Which of 15 crystals of space group I-4m2 that contain selenium reaches a band gap of 0.37 eV, within 0.09 eV? We answer this with PBE in the unnamed code, calculating one candidate at a time. Earlier calculations supply these values of the volume per atom for the candidates:

```
candidate	volume per atom (Å³)
Cd2Hg3Se5	30.3
Cd3TeSe2	31.8
Cd3Te2Se	33.9
Zn2CdSe3	25.5
Zn3SeS2	21.2
Be3TeSe2	19.1
Zn2Cd3Se5	27.1
MgZn2TeSe2	26.6
Zn2BeSe3	21.4
ZnCd2Se3	27.6
Cd5Se2S3	27.5
Cd3SeS2	27.2
Cd3Se2S	28.4
Be3Se2S	16.4
ZnBe2Se3	19.3
```

The search draws on a trend from earlier results: crystals of space group I-4m2 that contain selenium with a larger volume per atom mostly have a smaller band gap.

We start with MgZn2TeSe2, whose band gap comes out as 1.19 eV. To bring the value down, the next candidate is Cd3TeSe2, with a larger volume per atom of 31.8 Å³. It gives 0.39 eV. This crystal meets the target, and the search ends.